Using the unnamed code with PBEsol, we search for the pressure at which the volume per atom of V (bcc) equals 12.050 Å³ to within 0.040 Å³. Keep in mind that runs are possible at 0, 4, 8, 12 and 16 GPa and at no other settings.

Our starting point is 0 GPa. There the result is 12.958 Å³.

The result is too high. Physics helps with the next choice here: pressure lowers the volume per atom. Following this, we move to 8 GPa, which gives 12.473 Å³.

A linear estimate from the last two runs points to about 15.0 GPa. The nearest setting we can use is 16 GPa, and it gives 12.062 Å³.

The result is within the tolerance of the target value, so no further runs are needed. In total the search took three runs.